We have 13 crystals that contain indium, and we want the one whose formation energy comes to −0.40 eV/atom, give or take 0.10 eV/atom. Each candidate gets its own LDA calculation in CP2K. Here is the mean atomic mass of each candidate, known before the search starts.

| candidate | structure | mean atomic mass (u) |
|---|---|---|
| AlGaIn2P4 | P-42m | 56.3 |
| GaInAs2 | P3m1 | 83.6 |
| ScInSi2O7 | C2 | 29.8 |
| In4Sb3P | P-4m2 | 106.9 |
| In2Se2S | P-3m1 | 83.9 |
| InGeSbS4 | I-4m2 | 62.5 |
| In4SbAsP2 | Pm | 89.7 |
| GaInSbN | Pmm2 | 80.1 |
| In2Sb2Te3Se3 | Imm2 | 109.3 |
| Sc2GaInO6 | Cm | 37.0 |
| AlGaInBiSb4 | I-4 | 113.4 |
| YInMoSiS8 | I-4m2 | 48.7 |
| Al2GaInN4 | Pmm2 | 36.8 |

Earlier results for crystals that contain indium show that those with a higher mean atomic mass mostly have a higher formation energy, and we use this to guide the choice.

1. Starting with In2Sb2Te3Se3, the formation energy is −0.19 eV/atom.
2. The result exceeds the target, so a lower mean atomic mass is needed. In4Sb3P has 106.9 u and gives −0.11 eV/atom.
3. In4Sb3P doesn't follow the rule of thumb, since its result lies further from the target. So there is more to it than the mean atomic mass. Since the value is too high, In4SbAsP2 is chosen next for its lower mean atomic mass, 89.7 u. It gives −0.15 eV/atom.
4. The result exceeds the target. The next choice, GaInAs2, has a lower mean atomic mass of 83.6 u and gives −0.23 eV/atom.
5. A straight line through the two latest results crosses the target at a mean atomic mass of about 70.6 u. So we pick InGeSbS4, with 62.5 u, and get −0.36 eV/atom.

This result is close enough to −0.40 eV/atom, which makes it the crystal we were after.